We seek, among 16 films with (001) faces, one whose density of states near the Fermi level is 1.718 states/eV per atom within 0.060 states/eV per atom, calculating the density of states near the Fermi level of one candidate at a time with PBEsol in Quantum ESPRESSO. The table lists the mean nearest-neighbour distance of each candidate as obtained in earlier calculations.

| candidate | crystal structure | film | mean nearest-neighbour distance (Å) |
|---|---|---|---|
| PdF2(001) | rutile | 3.5 Å | 1.9290 |
| SrSnP(001) | P4/nmm | 8.9 Å | 2.6212 |
| AgW2(001) | Fmmm | 13.9 Å | 2.6938 |
| MnCoMoB4(001) | – | 12 Å, Mn at the surface | 1.9365 |
| Ti3Nb2C5(001) | – | 11 Å, Nb at the surface | 2.0804 |
| PtSi(001) | Pnma | 5.9 Å | 2.4033 |
| Ti(001) | fcc | 8.2 Å | 2.7356 |
| Fe2MoB4(001) | Immm | 6.3 Å | 1.9366 |
| Ta3Si4Ge2(001) | C222 | 6.6 Å | 2.6012 |
| LiCoAs(001) | P4/nmm | 18.2 Å | 2.4365 |
| Ba2PdO3(001) | Immm | 19.8 Å | 2.2448 |
| Ru2W4Mo3(001) | – | 14 Å, Ru at the surface | 2.6309 |
| CoCu2(001) | – | 11 Å, Cu at the surface | 2.4493 |
| HfNb2CN2(001) | Immm | 4.7 Å | 2.1568 |
| Zr2AlN3(001) | I4/mmm | 20.0 Å | 2.0798 |
| TiGaN2(001) | – | 8 Å, Ti at the surface | 2.1040 |

Earlier results for films with (001) faces show that those with a larger mean nearest-neighbour distance mostly have a higher density of states near the Fermi level. This guides the choice among the candidates.

First candidate: Fe2MoB4(001), with a density of states near the Fermi level of 0.569 states/eV per atom. The result falls short of the target. Next: Ru2W4Mo3(001), whose mean nearest-neighbour distance is larger (2.6309 Å). Result: 0.744 states/eV per atom. Below the target, so the choice moves to a larger mean nearest-neighbour distance. Ti(001) (2.7356 Å) gives 1.848 states/eV per atom. The last two results, joined by a straight line, place the target near a mean nearest-neighbour distance of 2.7233 Å. AgW2(001), with 2.6938 Å, comes nearest and gives 0.816 states/eV per atom. Result: no crystal found. From the results so far and the rule that guided the search, the wanted crystal should have a mean nearest-neighbour distance between 2.6938 Å and 2.7356 Å. No untried candidate lies in this interval. Closest result: Ti(001), with 1.848 states/eV per atom.